### A beginner's guide to choosing among films that contain tin by surface energy

Which of 15 films that contain tin has a surface energy of 0.18 J/m², within 0.04 J/m²? We calculate the surface energy with MACE-MPA-0 in MACE 0.3.16, one candidate at a time.

Here is the mean nearest-neighbour distance for each candidate, as found in earlier calculations.

```
candidate       crystal structure    film  mean nearest-neighbour distance (Å)
SnSO(001)                   P2_13   5.7 Å                                 2.18
MoSn2(0001)                P6_222  12.3 Å                                 2.82
MgSn(100)                    Pmmn  10.6 Å                                 2.96
Y2GaSn2As(010)               Amm2   4.4 Å                                 2.90
InSn(10-10)             NiAs type   8.0 Å                                 3.06
Cd2SnO4(010)                 Pbam  10.1 Å                                 2.14
CdSnO3(0001)                  R-3  10.0 Å                                 2.11
SnTe(110)               rock salt   9.1 Å                                 3.00
Ni2CuSn(100)                 Ama2   4.3 Å                                 2.53
Ni3Sn4(110)                  C2/m  11.6 Å                                 2.59
LiInSn(110)          half-Heusler   7.1 Å                                 2.92
HfZn2SnO6(010)             P2_1/c   8.0 Å                                 1.98
Ag3Sn(001)                   Pmmn   5.3 Å                                 2.93
Ca2SnO4(010)                 Pbam  14.5 Å                                 2.16
CoSn(10-10)                P6/mmm  16.6 Å                                 2.56
```

For films that contain tin, earlier results suggest that a larger mean nearest-neighbour distance usually goes with a lower surface energy. This helps us decide which candidate to try.

First up is LiInSn(110), for which we obtain 0.43 J/m². To bring the value down toward the target, we try SnTe(110), with a larger mean nearest-neighbour distance of 3.00 Å. The result is 0.17 J/m². This is within the tolerance of the target, so this crystal is the one we were looking for.